## Determination of the biaxial strain in the (010) plane that yields a prescribed band gap in ZrHfN2O (Cm)

Calculations with mBJ in VASP 6.6.1 are used to find the biaxial strain in the (010) plane for which ZrHfN2O (Cm) attains a band gap of 2.54 eV, to within 0.01 eV. Prior to these calculations, the structures were relaxed with r2SCAN. The settings considered here are restricted to 0, +1.5, +3 and +4.5 %.

Starting at 0 %, the calculation gives 2.65 eV. Since the result at the outermost setting already exceeded the target, only settings on one side were left. The calculation was then repeated with +3 %, which gave 2.54 eV. This lies within the tolerance, and the search was concluded after two runs.